Among 11 crystals of space group P4/mmm that contain sulfur, a crystal with a longitudinal speed of sound of 5.2 km/s, within 0.1 km/s, was sought. Candidates were calculated one after another with PBEsol in VASP.

The mean atomic mass was already known for every candidate, as listed below.

```
candidate  mean atomic mass (u)
CdHgS2                     94.3
Pt2SeS                    125.3
La2TeS                    109.4
CdSnS2                     73.8
LaSc2S4Cl                  49.1
LaSc2S4I                   60.5
LaSc2S4Br                  54.6
Sr2SeS                     71.6
SrCaS2                     48.0
Ge2SeS                     64.1
Ca2TeS                     60.0
```

Since earlier results for crystals of space group P4/mmm that contain sulfur had mostly paired a higher mean atomic mass with a lower longitudinal speed of sound, this relation was used to pick the next candidate.

The search started with SrCaS2, for which the result was 5.8 km/s. The value lay above the target. Sr2SeS, with a higher mean atomic mass of 71.6 u, was calculated next and gave 4.7 km/s. A straight line through the last two results put the target at a mean atomic mass of about 60.9 u. Of the remaining candidates, LaSc2S4I (60.5 u) came nearest and gave 4.7 km/s. The result fell short of the target, and LaSc2S4Br, whose mean atomic mass was 54.6 u, was chosen for its lower mean atomic mass. It gave 4.9 km/s. A result that low called for a lower mean atomic mass. The next candidate, LaSc2S4Cl, with a mean atomic mass of 49.1 u, gave 5.2 km/s. The result matched the target of 5.2 km/s within the tolerance, so this crystal was the one sought.